The question addressed was at which biaxial strain in the (001) plane the volume per atom of BaCeNCl3 (Ima2) attains 26.247 Å³, within 0.100 Å³. It was answered by PBE calculations performed with VASP. No runs can be carried out except at 0, +1.2, +2.4 and +3.6 %.

At +2.4 %, a value of 27.756 Å³ was obtained in the first run. A value that is too high has been obtained up to this point. Since stretching a crystal usually gives it more volume, the setting 0 % is selected next, and the result is 26.288 Å³. This lies within the tolerance, and the search is ended.